This section looks for the pressure at which Na2Te (antifluorite) has a density of 3.485 g/cm³. A deviation of 0.030 g/cm³ is allowed. The calculations use PBEsol in Quantum ESPRESSO. Runs are possible only at the following settings: 0, 2, 4 and 6 GPa.

The first run, at 0 GPa, gives 3.020 g/cm³.

So far the result is too low. Since pressure raises the density, the next setting should be 4 GPa. The run with 4 GPa gives 3.492 g/cm³.

This is within the tolerance. The search is complete.